**Searching crystals of four elements for a wanted band gap**

Here we have 10 crystals of four elements, and we want the one whose band gap is 1.5 eV, give or take 0.1 eV. The band gap of each candidate gets calculated with WC in FLEUR, one after the other. Just so it's clear where the structures come from, they had been relaxed with r2SCAN beforehand, not with the method used for these values. For every candidate, we already know the mean atomic mass, listed here:

| candidate | mean atomic mass (u) |
|---|---|
| YScAlN3 (Amm2) | 34 |
| CuBiSeO (P4/nmm) | 92 |
| LaScAl2O6 (P-3m1) | 33 |
| Ba2SrTi3O9 (P-3m1) | 43 |
| Sr2MgWO6 (P4/mbm) | 48 |
| Ni4Pd3SiGe4 (I4mm) | 73 |
| AgHgSI (Pmma) | 117 |
| HfW2MoSi5 (Cm) | 87 |
| SrTi2SnO6 (P4/mmm) | 40 |
| Lu2YSc3O9 (P3m1) | 48 |

Here is what guides the choice: among crystals of four elements, a higher mean atomic mass mostly goes with a smaller band gap, going by earlier results.

First up is Ni4Pd3SiGe4, at 0.0 eV.

The result lies below the target. The next candidate therefore has a lower mean atomic mass, namely SrTi2SnO6 at 40 u, and gives 1.5 eV.

Here we have it: this crystal is the one we wanted.